I want to find which of 11 crystals that contain gallium has a minimum direct gap of 0.765 eV, within 0.100 eV. I calculate the minimum direct gap one candidate at a time with r2SCAN in VASP. For reference, here is the volume per atom of every candidate from earlier calculations.

```
candidate      structure  volume per atom (Å³)
Al3Ga2InAs6         P31m                 23.67
Ga3AlN4             Cmmm                  9.13
LiGaTe2           I4/mcm                 27.18
GaInS3               R3c                 20.19
YAlGa2N4             I-4                 12.62
AlGaInN3            P2_1                 12.26
AlGaIn2Sb2As2         Cm                 28.66
GaAs                R-3m                 23.12
GaBiO3                Cm                 13.07
Ga3AlAs4           I-42m                 22.78
Sc3AlGaN5           I4mm                 10.57
```

In earlier results for crystals that contain gallium, the volume per atom and the minimum direct gap mostly move in opposite directions, with a larger volume per atom usually meaning a smaller minimum direct gap. This guides my choice.

For GaInS3, the first candidate, I get 0.983 eV. The result is too high. Next is GaAs, whose volume per atom is larger at 23.12 Å³, and it gives 0.845 eV. The result is close enough to 0.765 eV, which makes this the crystal I was after.